Finding the biaxial strain in the (001) plane that gives BaSrZr2O6 (Amm2) the wanted minimum direct gap

The aim is to locate the biaxial strain in the (001) plane for which BaSrZr2O6 (Amm2) has a minimum direct gap of 2.99 eV, accurate to 0.02 eV, and SIESTA calculations at the LDA level serve this purpose. The structures had been optimised beforehand with PBEsol, a different method from that of the present calculations. In practice this question can only be addressed at 0, +1.2, +2.4 and +3.6 %, since these are the only settings at which runs are possible.

A calculation at 0 % provides the starting value of 3.42 eV. A value that is too high at the very end of the range leaves only the settings on one side to be tried, and the search accordingly moved to +1.2 %, where the result was 3.33 eV. The last step went in the right direction but not far enough, so the next run is made further on, at +3.6 %, giving 2.98 eV. Since this meets the target of 2.99 eV within the tolerance, the search ended here, having required three runs in all. Interpolated between the runs, the setting for a value of precisely 2.99 eV is about +3.53 %.